### Solving for strain along [001] under uniaxial stress: the volume per atom of WMo3S8 (Cm)

At which strain along [001] under uniaxial stress does the volume per atom of WMo3S8 (Cm) reach 17.31 Å³, within 0.01 Å³? PBE+D3(BJ) calculations in the unnamed code answer this. Only 0, +0.5, +1 and +1.5 % are available as settings for the runs.

We start at +1.5 % and obtain 17.41 Å³.

We know that stretching a crystal usually gives it more volume. With the current value too high, this points to +1 %, which yields 17.36 Å³.

The linear estimate from the last two runs points to about +0.50 %. We run at +0.5 %, the closest available setting, and obtain 17.31 Å³.

The run at +0.5 % gives 17.31 Å³ and meets the target.